Calculations with r2SCAN in GPAW, made one candidate at a time, are used to find which of 10 crystals that contain oxygen reaches a minimum direct gap of 3.347 eV, within 0.100 eV. Each structure had first been relaxed with PBEsol, a separate method from that used for the calculations themselves. For every candidate, the mean atomic mass is known in advance:

| candidate | structure | mean atomic mass (u) |
|---|---|---|
| Cu2O | Pn-3m | 47.7 |
| ZnIn2O4 | spinel | 51.3 |
| ZrO2 | I4_1/amd | 41.1 |
| Mg4SiPbO8 | F-43m | 32.9 |
| KLaTi2O6 | I-42m | 37.0 |
| Al2O3 | R-3c | 20.4 |
| CuCNO | R3m | 26.4 |
| ZnO | wurtzite | 40.7 |
| ScBiTeO2 | I4mm | 82.7 |
| AgBiO2 | R-3m | 87.2 |

The choice is guided by what earlier results show for crystals that contain oxygen: those with a higher mean atomic mass mostly have a smaller minimum direct gap. The first candidate is KLaTi2O6, with a minimum direct gap of 2.413 eV. To bring the value up, the next choice has a lower mean atomic mass: CuCNO, at 26.4 u, giving 2.422 eV. That is too low, so the next candidate should have a lower mean atomic mass: Al2O3, with 20.4 u. It gives 7.063 eV. So the search stops short. Taken together with the rule that has guided it, the results so far place the wanted mean atomic mass between 20.4 u and 26.4 u, and not one of the candidates left to try lies there. Of everything calculated, CuCNO came nearest, with 2.422 eV.